The task is to find the biaxial strain in the (001) plane at which SiGeO4 (Cmmm) has a band gap of 2.74 eV, to within 0.03 eV. Each run uses PBEsol in the unnamed plane-wave code. Runs can only be done at -1.5, 0, +1.5 and +3 %. Nothing in between is available.

Starting at 0 %, the calculation returns 3.05 eV. The value is above the target. To find the direction, a second run is made at +1.5 %, giving 2.87 eV. Joining the last two results by a straight line gives about +2.6 % for the target. At +3 %, the nearest setting, the result is 2.73 eV. That is close enough to the target of 2.74 eV, so the search stops here after three runs.